## Finding the pressure that gives LaScSi2O7 (C2) the wanted change in volume per atom

For LaScSi2O7 (C2), we search for the pressure that gives a change in volume per atom of -11.4 % within 0.4 %, calculating each setting with PBE in GPAW. Keep in mind that calculations are available only at 4, 8, 12 and 16 GPa, so the answer has to be one of these settings.

A first run at 4 GPa gives -3.0 %. Result of the first run, at an extreme setting: too high. Settings on one side are therefore excluded, and 12 GPa is run next. It gives -8.6 %. The linear estimate through the last two runs is about 16.0 GPa. At 16 GPa, the nearest setting available, the result is -11.5 %. The result lies within the tolerance, and we are done.

All runs discussed so far are collected below in the order in which they were made.

```
pressure (GPa)  change in volume (%)
4                               -3.0
12                              -8.6
16                             -11.5
```